**Finding the thickness of a film with (11-20) faces that gives ZrHfN2 (P-6m2) a wanted mean nearest-neighbour distance**

We want the mean nearest-neighbour distance of ZrHfN2 (P-6m2) to come to 2.1692 Å, within 0.0030 Å, by changing the thickness of a film with (11-20) faces. Calculations with r2SCAN in VASP show when it does. The choice is limited to 4.7, 6.3, 7.9 and 9.4 Å, the only settings at which runs can be made.

At 6.3 Å, the first result is 2.1225 Å.

Too low. To learn which way to move, we run a second time at 9.4 Å and get 2.1702 Å.

This meets the target within the tolerance, and the search ends.